Li4GeO4 (P-1): adjusting the biaxial strain in the (001) plane to set the in-plane stress

Runs with PET-OMat-S in UPET were used to locate the biaxial strain in the (001) plane at which the in-plane stress of Li4GeO4 (P-1) equals 2.399 GPa to within 0.300 GPa. Calculations can only be done at -2, -1, +1 and +2 %.

At −1 %, the first calculation gives −1.480 GPa. So far the value is too low. The next setting follows from the fact that more stretching needs more tensile stress, which points to +2 %. Its result is 2.601 GPa. With this result inside the tolerance, the search is complete after two runs. Between the calculated points, 2.399 GPa would be hit at about +1.85 %.